Among 9 crystals with the rock-salt structure, we look for one with an effective hole mass of 2.0 mₑ, within 0.1 mₑ. The effective hole mass is calculated with AM05 in SIESTA 5.4.2 for one candidate after another. The band gap of each candidate is known from earlier calculations and is listed below.

\begin{tabular}{lr}
\hline
candidate & band gap (eV) \\
\hline
PbS & 0.42 \\
CsF & 5.44 \\
PbTe & 0.81 \\
CaO & 3.56 \\
CaTe & 1.62 \\
BaTe & 2.05 \\
SrO & 3.23 \\
SrTe & 2.01 \\
AgBr & 0.88 \\
\hline
\end{tabular}

We let earlier results for crystals with the rock-salt structure guide the choice. In those, a larger band gap mostly came with a larger effective hole mass.

We begin with CaTe, for which the calculation gives 0.3 mₑ. Since we are below the target, we choose a crystal with a larger band gap. CaO, at 3.56 eV, gives 0.8 mₑ. We fall short of the target, so the next candidate is CsF, with a larger band gap of 5.44 eV. Its result is 2.0 mₑ. That is close enough to the target of 2.0 mₑ, so this crystal is our answer.